Search over thickness of a film with (10-10) faces for the mean nearest-neighbour distance of MnSb (NiAs type)

Calculations with PBE in VASP 6.6.1 were used to find the thickness of a film with (10-10) faces at which the mean nearest-neighbour distance of MnSb (NiAs type) came to 2.6846 Å, to within 0.0020 Å. Runs were available for 3.5, 7.1, 10.6 and 14.2 Å, and only for these.

Starting at 10.6 Å, the calculation returned 2.7179 Å.

A second run was made at 3.5 Å, because the value was too high and one run did not show the direction. This run gave 2.6846 Å.

This lay close enough to 2.6846 Å, and the search was ended after two runs.